Aim: find the pressure at which NbP (I4_1md) has a Debye temperature of 576 K, within 1 K, using PBEsol in VASP. Calculations can be done at 0, 3, 6 and 12 GPa and at no other settings.

At 0 GPa, the first run gives 550 K. The opening run took the outermost setting and fell short of the target. This leaves a single direction open. Moving to 6 GPa gives 564 K.

A straight line through the two latest runs hits the target at about 11.1 GPa. At 12 GPa, the nearest available setting, the result is 576 K. This is within tolerance of the target, so the search ends.

Below are all runs from this page, in the order they were made.

\begin{tabular}{lr}
\hline
pressure (GPa) & elastic Debye temperature (K) \\
\hline
0 & 550 \\
6 & 564 \\
12 & 576 \\
\hline
\end{tabular}